**The formation energy of crystals that contain carbon and the search for a target value**

The aim is to find which of 14 crystals that contain carbon has a formation energy of −1.446 eV/atom, within 0.060 eV/atom. The formation energy is calculated for one candidate at a time with PBEsol in the unnamed plane-wave code. Values of volume per atom from earlier calculations are collected for all candidates in the following table.

```
candidate	volume per atom (Å³)
Si5SnC2 (Cm)	15.03
CaC2 (I4/mmm)	15.42
SnPbC2 (P3m1)	17.05
Zr4Sb4C (I4/mmm)	29.88
HfTaNb2C2 (P3m1)	14.20
Ti2NbCN2 (I4mm)	9.93
TiVC2 (P4/mmm)	9.27
ZrHfC2 (R-3m)	12.47
SiC3O8 (C2)	8.63
NaLi2C3 (Imm2)	14.28
TaCr3CN3 (P3m1)	8.71
ZrTaC2 (P-4m2)	14.83
Nb3BC (Pmc2_1)	11.98
Ti2TaNbC4 (P4/mmm)	10.48
```

Earlier results for crystals that contain carbon show that those with a larger volume per atom mostly have a higher formation energy. This was used to guide the choice of the next candidate.

For the first candidate, Ti2TaNbC4, the result is −0.839 eV/atom.

The value lies above the target. The next candidate, SiC3O8, has a smaller volume per atom of 8.63 Å³ and gives −1.406 eV/atom.

This crystal is therefore the one the search was looking for.